Target: a minimum direct gap of 1.111 eV for Zn2Cd2SeS3 (P3m1), within 0.004 eV. To get there, the strain along [0001] under uniaxial stress is changed and each run is calculated in VASP with PBE+D4. Runs can be done only at 0, +0.5, +1 and +1.5 %.

At +1.5 % the result is 1.081 eV.

With the first run at the end of the range and the result too low, the search can only go one way. +0.5 % comes next and gives 1.138 eV.

Straight-line estimate: +0.97 %. The run at +1 %, nearest to it, yields 1.110 eV.

That is within the tolerance of the target, so the search stops here.